This entry records a search among 10 crystals of space group C2 for a minimum direct gap of 0.72 eV, within 0.10 eV. I run r2SCAN+rVV10 in VASP 6.6.1 for one candidate at a time. Before these calculations I relaxed the structures with PBEsol.

The candidates and their mean atomic masses, which are already known:

```
candidate  mean atomic mass (u)
HfSi3O8                    32.6
TiGe2O6                    32.1
AuAsP2S7                   50.8
Zr2HfO6                    50.8
Si3Ge3N8                   29.6
BaTi2O5                    39.1
Ge3SnO8                    38.7
SiGe4Sn                    72.9
HfTiO4                     48.4
Si2GeSnO8                  31.3
```

Among crystals of space group C2, a higher mean atomic mass has mostly gone with a smaller minimum direct gap in earlier results, so I let that guide which candidate to try.

For Si2GeSnO8, the first candidate, I get 4.00 eV.

That is too high, so I take a crystal with a higher mean atomic mass: Zr2HfO6, with 50.8 u. It gives 4.98 eV.

Against the rule of thumb, Zr2HfO6 takes the value further from the target. So the mean atomic mass is not the only factor, and the search continues. To bring the value down I go to a higher mean atomic mass: SiGe4Sn at 72.9 u gives 0.73 eV.

This is the crystal I was looking for.